There are 10 crystals of three elements to choose from. We want one with a maximum zone-centre phonon frequency without LO shift of 363.0 cm⁻¹, give or take 20.0 cm⁻¹. We calculate one candidate at a time with PBEsol in VASP 6.6.1.

Below is the volume per atom of each candidate. These numbers are from earlier calculations.

| candidate | structure | volume per atom (Å³) |
|---|---|---|
| NiCu2Ag | P4/mmm | 12.4 |
| GeSn3Se4 | R3m | 25.6 |
| Nb2SiS | P6_3/mmc | 15.8 |
| Li2IBr | R3m | 28.0 |
| Zn2HgSe3 | Imm2 | 24.4 |
| ZrHf3O8 | P2/m | 12.4 |
| Cu2PdH2 | I4/mmm | 8.6 |
| Mg2SeS | P4/mmm | 18.8 |
| YScN2 | P4/nmm | 12.8 |
| Gd3InN | Pm-3m | 22.3 |

For crystals of three elements, earlier results show that the volume per atom and the maximum zone-centre phonon frequency without LO shift mostly move in opposite ways. So a larger volume per atom points to a lower maximum zone-centre phonon frequency without LO shift. I chose candidates with this in mind.

The first candidate is GeSn3Se4. Its maximum zone-centre phonon frequency without LO shift comes out as 147.5 cm⁻¹. That value is too low. We move to a smaller volume per atom and take Gd3InN, whose volume per atom is 22.3 Å³. The result is 368.9 cm⁻¹. The value is close enough to 363.0 cm⁻¹. This crystal is the answer.